Target band gap for ZnS (zinc blende) and the strain along [110] under uniaxial stress that yields it

For ZnS (zinc blende), the strain along [110] under uniaxial stress is changed until the band gap comes to 10.23 eV, within 0.01 eV. Method: Hartree-Fock. Program: VASP. The calculations use structures relaxed beforehand with r2SCAN. Runs are available only at 0, +1, +2 and +3 %.

Starting at +3 % gives 10.12 eV. Since the first value was too low and came from an end setting, the search can only move one way. It moves to +2 %, which gives 10.17 eV. A straight line through the two latest runs meets the target at about +0.8 %. At +1 %, the nearest setting, the run gives 10.23 eV. This meets the target of 10.23 eV. No further runs.